Tuning the volume per atom of VB2 (P6/mmm) by share of V replaced by Mo

Target: a volume per atom of 8.1 Å³ for VB2 (P6/mmm), within 0.1 Å³. The setting varied is share of V replaced by Mo, and the volume per atom is calculated with PBE using Quantum ESPRESSO. Runs are available only at 0, 33.3, 66.7 and 100 %.

Run 1 was made at 0 % and gave 7.8 Å³.

Run one was made at the end of the range and returned too low a value. That leaves settings on one side only. 33.3 % comes next and gives 8.2 Å³. That is within tolerance of the target, so the search stops here.